We seek the share of In replaced by Ga at which InSb (zinc blende) has a mean nearest-neighbour distance of 2.73 Å, to within 0.01 Å, and determine it with PET-OMAD-S calculations in UPET. For this question the available settings are 0, 25, 50, 75 and 100 %, and the answer must be drawn from among them.

The search starts at 50 %, where the calculation gives 2.71 Å. This is too low, and a single run does not tell us in which direction to move, so a second run is made at 100 %. It gives 2.65 Å.

A straight line through the last two runs reaches the target at about 33 %. The nearest setting available is 25 %, which gives 2.73 Å. So 25 % is the setting we sought: it gives 2.73 Å, close enough to 2.73 Å.